The task is to find the biaxial strain in the (0001) plane at which the volume per atom of WMoN2 (P3m1) reaches 10.08 Å³, within 0.04 Å³. We answer it with PBE calculations in VASP. Calculations are available only at -4.5, -3, -1.5 and 0 %, so the answer has to be chosen from among these settings.

We begin at 0 % and obtain 10.21 Å³. We know that stretching a crystal usually gives it more volume. With the value so far too high, this tells us to continue with -1.5 %, and that run yields 9.99 Å³. No available setting meets the tolerance. The settings -1.5 % and 0 % are neighbours and their results bracket 10.08 Å³, but both miss it by too much. The best we can offer is -1.5 %, which gives 9.99 Å³, while linear interpolation between the two places the target at roughly -0.9 %.